Looking for the right formation energy among crystals that contain bismuth

The search is for one of 9 crystals that contain bismuth with a formation energy of -0.353 eV/atom, give or take 0.030 eV/atom. Each candidate is calculated in turn with PBEsol in GPAW 26.7.0.

The mean nearest-neighbour distance of every candidate is known from previous calculations. Here they are:

| candidate | mean nearest-neighbour distance (Å) |
|---|---|
| Sc3BiSe2O4 (Amm2) | 2.29 |
| Mg4Ag4BiSb3 (P-43m) | 2.80 |
| CaMg2BiN (P4/mmm) | 2.44 |
| MgAgBi (half-Heusler) | 2.87 |
| NaBiS2 (I4_1/amd) | 2.80 |
| InAgBi2 (P-6m2) | 2.95 |
| NaAg2BiTe4 (I-42m) | 2.79 |
| AlBiSe3 (R-3c) | 2.59 |
| InBi (zinc blende) | 2.90 |

Among crystals that contain bismuth, a larger mean nearest-neighbour distance has mostly gone together with a higher formation energy in earlier results. That helps decide which candidate to try. Our first calculation, for NaAg2BiTe4, gives -0.092 eV/atom. The value lies above the target. A crystal with a smaller mean nearest-neighbour distance should help, so CaMg2BiN (2.44 Å) is next, giving -0.739 eV/atom. The last two results, joined by a straight line, reach the target at a mean nearest-neighbour distance of about 2.65 Å. Among the remaining crystals, AlBiSe3 is nearest with 2.59 Å, giving -0.410 eV/atom. So the search closes without a find. To reach the target of -0.353 eV/atom, the guiding rule and the numbers gathered so far call for a mean nearest-neighbour distance between 2.59 Å and 2.79 Å. None of the candidates left to try sits there, and the nearest value we saw was -0.410 eV/atom, for AlBiSe3.